The target is a minimum direct gap of 1.27 eV for WMoO6 (P4cc), with a tolerance of 0.01 eV. The biaxial strain in the (001) plane is varied, and each setting is calculated with rSCAN in VASP. These calculations start from structures relaxed with a different method, PBEsol. Only the values -2.4, -1.6, -0.8 and 0 % can be sampled in the calculations.

At 0 %, the first run gives 1.14 eV. Run one used the outermost setting, and the value came out too low. The remaining settings are all on one side. The search moved to -1.6 %. This run gave 1.27 eV. This meets the target of 1.27 eV within the tolerance. The search ends.